Using GPAW with PBE, we calculate the minimum direct gap of 13 crystals that contain tin one at a time until one comes within 0.1 eV of 1.2 eV. Before these calculations, all structures were relaxed with rev-vdW-DF2.

Below we list the mean atomic mass, which is already available for all candidates.

| candidate | structure | mean atomic mass (u) |
|---|---|---|
| ZnSn7Se8 | Cm | 96 |
| ZnSn3O4 | Cm | 61 |
| MgSn2O3 | P4/nmm | 52 |
| PbSnS2 | P3m1 | 98 |
| Sn2AsBr | Pmn2_1 | 98 |
| SnPSe3 | C2/m | 77 |
| PbSnS2 | P4mm | 98 |
| SnPbO3 | P4mm | 75 |
| Sn2SeS | Pmn2_1 | 87 |
| SnO | Pmn2_1 | 67 |
| Sn2S3O12 | R-3 | 31 |
| GeSnSeS | Pm | 76 |
| GeSnS2 | Pmc2_1 | 64 |

Earlier results for crystals that contain tin show that those with a higher mean atomic mass mostly have a smaller minimum direct gap, which helps guide the choice here.

The search opens with MgSn2O3, and its minimum direct gap is 1.6 eV. Since the result is above the target, the next candidate should have a higher mean atomic mass. We pick GeSnS2 (64 u), which gives 1.2 eV. It therefore matches the target of 1.2 eV, and the search is complete.